Finding the pressure at which LiCuAgS2 (I-4m2) reaches a target volume per atom

Here the task is to tune the pressure until the volume per atom of LiCuAgS2 (I-4m2) is 14.8 Å³, within 0.1 Å³. The runs are done with PET-OMat-S in UPET. In this exercise, calculations are limited to 0, 2, 4 and 8 GPa.

We start at 0 GPa and get 16.6 Å³. The current value is too high. We know that pressure lowers the volume per atom. That points to 2 GPa as the next setting, and it gives 16.0 Å³.

The last step went the right way but not far enough, so we go on to 4 GPa. It gives 15.5 Å³. A linear estimate based on the last two runs points to about 6.8 GPa. We take the nearest available setting, 8 GPa, which gives 14.8 Å³. That is close enough to the target of 14.8 Å³, and we stop after four runs.

The table below lists all the runs described above, in the order in which they were made.

<table>
<tr><th>pressure (GPa)</th><th>volume per atom (Å³)</th></tr>
<tr><td>0</td><td>16.6</td></tr>
<tr><td>2</td><td>16.0</td></tr>
<tr><td>4</td><td>15.5</td></tr>
<tr><td>8</td><td>14.8</td></tr>
</table>